At which share of La replaced by Y does the band gap of La2O3 (P-3m1) come to 4.002 eV, within 0.020 eV? We determine this with PBEsol in the unnamed plane-wave code. Only the settings 0, 25, 50, 75 and 100 % are open to calculation.

At 50 %, the first run yields 3.899 eV.

The result falls short of the target, but one run alone does not indicate the direction. A second run at 75 % gives 4.001 eV.

With this value inside the tolerance, no further run is needed.